Which of 11 crystals of space group Pm that contain nitrogen has an effective electron mass of 0.469 mₑ, within 0.020 mₑ? We calculate the effective electron mass candidate by candidate with mBJ in VASP 6.6.1. Before these calculations, we relax the crystal structures with PBE.

Earlier calculations give the band gap for every candidate, as the following table shows.

```
candidate	band gap (eV)
ScGa2BN4	3.4
ScAl2GaN4	4.2
Hf2Si3GeN8	3.2
HfSi4GeN8	3.8
Al2InBN4	2.9
ZrSi2GeSn2N8	2.2
ScGa3In2N6	1.7
YAlGa2N4	2.5
YGa2BN4	2.1
YAl2InN4	2.2
Al2GaInN4	2.5
```

The choice follows a trend seen in earlier results for crystals of space group Pm that contain nitrogen. Those with a larger band gap mostly also have a larger effective electron mass. Candidate one is YGa2BN4, which yields 0.313 mₑ. Too low. Next comes YAlGa2N4, with a larger band gap of 2.5 eV. We obtain 0.256 mₑ. The rule of thumb fails for YAlGa2N4, so more than the band gap matters here. We go on with the search. To raise the result, we pick ScGa2BN4, whose band gap is larger at 3.4 eV. The calculation gives 0.461 mₑ. The value meets the target of 0.469 mₑ within the tolerance, so this crystal is the one we want.